**Screening of crystals of space group I-4 for band gap**

The task is to identify which of 9 crystals of space group I-4 has a band gap of 0.91 eV, within 0.10 eV. The band gap is calculated for one candidate at a time with LDA (VWN) in FLEUR MaX-R8.1. Prior to these calculations, all structures were relaxed with r2SCAN.

Each candidate is listed below together with its known mean atomic mass.

\begin{tabular}{lr}
\hline
candidate & mean atomic mass (u) \\
\hline
Cu2ZnSnSe4 & 78 \\
In2CuAuS4 & 77 \\
Al2CuAuS4 & 55 \\
AlTlCdTe4 & 122 \\
Al5AsP4 & 33 \\
Ga2CdSe4 & 81 \\
NaLaHfSnO6 & 56 \\
YScV2O8 & 30 \\
CaGa2Se4 & 71 \\
\hline
\end{tabular}

Within crystals of space group I-4, earlier results show a smaller band gap for most of those with a higher mean atomic mass. This serves as a guide in choosing among the candidates.

Starting with YScV2O8, the calculation yields a band gap of 2.44 eV.

The result lies above the target, so CaGa2Se4 is taken next because of its higher mean atomic mass of 71 u. It gives 2.08 eV.

To lower the result, the next crystal has a higher mean atomic mass: Ga2CdSe4, at 81 u. Its calculation gives 1.23 eV.

With the result too high, a candidate with a higher mean atomic mass is selected, namely AlTlCdTe4 at 122 u. It yields 0.48 eV.

After four runs, no untried candidate lies within the expected range of mean atomic mass, which runs from 81 u to 122 u. The nearest value recorded was 1.23 eV, for Ga2CdSe4. The search therefore ends here without a result.